The minimum direct gap of 10 crystals of two elements is calculated one candidate after another with MS2 in GPAW 26.7.0, until one is within 0.2 eV of 2.8 eV. The geometries were taken from earlier relaxations with rev-vdW-DF2.

The mean atomic mass of each candidate is already known and is listed below.

```json
[
  {"candidate": "PtS2", "structure": "CdI2 type", "mean atomic mass (u)": 86.40},
  {"candidate": "SnSe", "structure": "Pnma", "mean atomic mass (u)": 98.84},
  {"candidate": "GeSe", "structure": "Pnma", "mean atomic mass (u)": 75.80},
  {"candidate": "WSe2", "structure": "R3m", "mean atomic mass (u)": 113.93},
  {"candidate": "SiC", "structure": "zinc blende", "mean atomic mass (u)": 20.05},
  {"candidate": "AlN", "structure": "P6_3/mmc", "mean atomic mass (u)": 20.49},
  {"candidate": "BN", "structure": "R3m", "mean atomic mass (u)": 12.41},
  {"candidate": "BN", "structure": "rock salt", "mean atomic mass (u)": 12.41},
  {"candidate": "MoTe2", "structure": "P6_3/mmc", "mean atomic mass (u)": 117.05},
  {"candidate": "Ge5O6", "structure": "P2_1/c", "mean atomic mass (u)": 41.74}
]
```

Among crystals of two elements, a higher mean atomic mass has mostly gone together with a smaller minimum direct gap in earlier results, and the choice was made accordingly. The first calculation is for SnSe and gives 0.7 eV. Because the result is too low, Ge5O6 is calculated next, as its mean atomic mass of 41.74 u is lower. It gives 2.3 eV. A straight line through the last two results puts the target at a mean atomic mass of about 23.90 u. Of the candidates left, AlN comes nearest, with 20.49 u, and it gives 2.9 eV. This crystal is therefore the one that was looked for.